This search looks for the strain along [110] under uniaxial stress that brings the uniaxial stress of BaTiO3 (P4mm) to 6.245 GPa, within 0.700 GPa, using PBEsol in VASP. We can run at -2.4, -1.2, +1.2 and +2.4 %, nothing in between.

A first calculation at +1.2 % yields 3.212 GPa. Next run: +2.4 %, chosen because the value is too low and more stretching needs more tensile stress. It gives 6.296 GPa. The search ends with this run, as the result lies within the tolerance.